Calculations with PBEsol in GPAW 26.7.0 determine at which pressure the minimum direct gap of ZnSe (wurtzite) comes to 1.52 eV within 0.01 eV. The available settings are limited to 0, 1, 2, 3 and 4 GPa.

Our starting point is 0 GPa, with a result of 1.30 eV. Because the first run already sits at the end of the available range and its result is too low, the search continues on the one remaining side with 2 GPa, which yields 1.41 eV. A straight line through the last two runs reaches the target at about 4.0 GPa. The nearest available setting is 4 GPa, which gives 1.52 eV. This value is within the tolerance, which ends the search.